For Al2AsN (Cm), the biaxial strain in the (010) plane is sought at which the volume per atom equals 15.732 Å³ to within 0.020 Å³. The runs are done with r2SCAN in VASP. Runs are available only at -1, -0.5, 0, +0.5 and +1 %.

A first calculation at +1 % yields 15.836 Å³. So far the value was too high. The next setting, +0.5 %, lies on the side indicated by the fact that stretching a crystal usually gives it more volume. Its result was 15.729 Å³. This meets the target of 15.732 Å³ within the tolerance, and the search stops after two runs.